To find the pressure at which CoNiTe2 (P-3m1) has a lattice parameter c of 5.162 Å, within 0.010 Å, a series of CHGNet 0.3.0 calculations was run in the chgnet package. Only the settings 0, 5, 10 and 20 GPa were available for the runs.

The search begins at 0 GPa, with a result of 5.341 Å.
At this point the result is too high. It is known that pressure usually shortens the lattice parameters. This points the search toward 10 GPa, where the value is 5.162 Å.
This meets the target of 5.162 Å within the tolerance, so the search stops after two runs.